Finding the biaxial strain in the (001) plane that gives Si3SnO8 (C2) a chosen density

We seek the biaxial strain in the (001) plane at which Si3SnO8 (C2) has a density of 2.77 g/cm³, within 0.01 g/cm³. The calculations use MACE-MPA-0+D3(BJ) in MACE. The search is limited to the settings 0, +1.5, +3 and +4.5 %.

The first run is at +3 %. It gives 2.86 g/cm³.

The value so far is too high. We know that stretching a crystal usually lowers its density. The next setting is therefore +4.5 %. It gives 2.77 g/cm³. The target of 2.77 g/cm³ is met within the tolerance. The search stops here.